For Si2GeN4 (Imma), we look for the strain along [100] under uniaxial stress at which the minimum direct gap comes to 1.775 eV, within 0.009 eV. Each run is a calculation with PBEsol in VASP. Calculations are available only at the following settings: -1.2, 0, +1.2 and +2.4 %.

The first run, at 0 %, gives 1.836 eV. This lies above the target. To learn which way the value moves, we add a run at +1.2 %, and it gives 1.775 eV. The search therefore ends after two runs, since the result is within the tolerance.